Screening films with (10-10) faces by surface energy

Which of 16 films with (10-10) faces has a surface energy of 3.02 J/m², within 0.10 J/m²? We answer this by calculating the surface energy with PBE in GPAW, one candidate after the other.

For each candidate, the mean nearest-neighbour distance is already available from earlier calculations. The values are as follows.

```
candidate      crystal structure    film  mean nearest-neighbour distance (Å)
Pt2Ge(10-10)               P-62m  11.9 Å                                2.501
NiAs(10-10)            NiAs type  12.6 Å                                2.410
InTe(10-10)            NiAs type   7.5 Å                                3.068
K(10-10)                P6_3/mmc  16.3 Å                                4.634
GaAs(10-10)             wurtzite  10.5 Å                                2.462
AlCu(10-10)                 R-3m   6.4 Å                                2.517
AlAuO2(10-10)           P6_3/mmc  12.7 Å                                1.971
Ti3CN2(10-10)              P-3m1   5.2 Å                                1.938
CoRh(10-10)                 R-3m   5.3 Å                                2.501
Al5Mo(10-10)              P6_322   8.5 Å                                2.679
Co2Rh(10-10)           CdI2 type   6.8 Å                                2.438
GaSe(10-10)            NiAs type   9.8 Å                                2.695
NbC(10-10)              P6_3/mmc   6.4 Å                                2.095
V2AlC(10-10)            P6_3/mmc   5.0 Å                                2.165
GaInS3(10-10)                R32   5.6 Å                                2.325
Zn(10-10)                    hcp  11.4 Å                                2.626
```

In earlier results for films with (10-10) faces, the surface energy has mostly been lower where the mean nearest-neighbour distance is larger, so the mean nearest-neighbour distance serves as a guide for picking candidates.

1. For the first candidate, NbC(10-10), the calculation gives 2.00 J/m².
2. The target lies above this result, so the search continues with Ti3CN2(10-10), which has a smaller mean nearest-neighbour distance of 1.938 Å. It yields 2.97 J/m².

That settles it after two runs: this crystal is the one we were looking for.